Which of 12 crystals of space group I-4m2 has a maximum zone-centre phonon frequency without LO shift of 656 cm⁻¹, within 20 cm⁻¹? The maximum zone-centre phonon frequency without LO shift is calculated with PET-OMAD-S in UPET, one candidate at a time.

For each candidate, the bulk modulus is known from earlier calculations. The table shows these values.

| candidate | bulk modulus (GPa) |
|---|---|
| GaIn2Sb2P | 50.1 |
| Si4GeSn | 73.7 |
| ZrTa3Si4C8 | 193.5 |
| MoGeO4 | 157.6 |
| Si2Ge2SnC | 90.1 |
| MgScSe2I | 42.4 |
| ScAl2N3 | 175.1 |
| TaMoN | 275.3 |
| TiSi2C3 | 192.7 |
| AlIn6Sb7 | 44.9 |
| Mg2HgTe2Se | 39.2 |
| Ga3As2P | 68.4 |

The choice is guided by earlier results. For crystals of space group I-4m2, a higher bulk modulus mostly means a higher maximum zone-centre phonon frequency without LO shift. TiSi2C3 is calculated first and gives 816 cm⁻¹. Since the result is too high, the next choice is MoGeO4, with a lower bulk modulus of 157.6 GPa. The calculation gives 698 cm⁻¹. Too high. Next comes Si2Ge2SnC, whose bulk modulus is lower at 90.1 GPa. Its result is 532 cm⁻¹. The search ends without a match. The results so far and the search rule place the wanted bulk modulus between 90.1 GPa and 157.6 GPa. None of the untried candidates falls in that range. The closest result was 698 cm⁻¹, for MoGeO4.